### Adjusting thickness of a film with (110) faces to reach a set minimum direct gap in CdCN2 (I-42d)

At which thickness of a film with (110) faces would the minimum direct gap of CdCN2 (I-42d) come to 2.772 eV, within 0.030 eV? This was determined by WC calculations in SIESTA. Calculations could be carried out only at 3.4, 6.9, 10.3 and 13.8 Å.

The search began at 3.4 Å, which gave 3.362 eV. A value that was too high came from the first run, which had used the setting at the end of the range. The search therefore continued with 6.9 Å on the only side left, and this run gave 3.058 eV. The direction was right but the distance too short, so 13.8 Å was tried next and gave 2.770 eV. With the result within the tolerance around the target of 2.772 eV, the search was complete after three runs.